Of 12 crystals of space group P3m1, the aim was to identify one with a mean nearest-neighbour distance of 2.62 Å, to within 0.03 Å. The mean nearest-neighbour distance was obtained with rSCAN in VASP 6.6.1, candidate by candidate.

For all candidates, the mean atomic mass had already been established. It is listed below.

| candidate | mean atomic mass (u) |
|---|---|
| ScAlInN3 | 38.1 |
| Si3C | 24.1 |
| LaLuO3 | 72.4 |
| LaAlO3 | 42.8 |
| ReWMoO9 | 50.8 |
| ZnBeSe2 | 58.1 |
| Ge3Sn2Pb7 | 158.8 |
| In2NiPd | 98.7 |
| AlGaInAs3 | 72.7 |
| CaZnSe2 | 65.8 |
| InAlSb2 | 96.3 |
| B2SbAs | 54.6 |

Earlier results for crystals of space group P3m1 showed that those with a higher mean atomic mass mostly had a larger mean nearest-neighbour distance, and this guided the choice of candidates.

Starting with ReWMoO9, the mean nearest-neighbour distance was found to be 1.87 Å. The value fell short of the target, and Ge3Sn2Pb7, whose mean atomic mass of 158.8 u was higher, was calculated next. It gave 2.80 Å. Since the result was too high, the next candidate was chosen with a lower mean atomic mass. This was In2NiPd (98.7 u), which gave 2.61 Å. The search therefore ended with this crystal, which came within the tolerance of the target.